For Nb2Co7 (C2/m), the biaxial strain in the (100) plane is sought at which the mean nearest-neighbour distance comes to 2.3703 Å (within 0.0020 Å). Calculations with PBEsol in VASP were used for this. Calculations can be carried out at -1.6, -0.8, 0, +0.8 and +1.6 % only.

The initial run was done at -0.8 % and yields 2.3736 Å. The value is above the target. Since a single run does not show which way to go, a second one was made at 0 %, giving 2.3655 Å. The search ends without a match. The settings -0.8 % and 0 % are neighbours and bracket the target of 2.3703 Å, yet both results lie outside the tolerance. -0.8 % comes closest, giving 2.3736 Å, and linear interpolation places the target at about -0.47 %.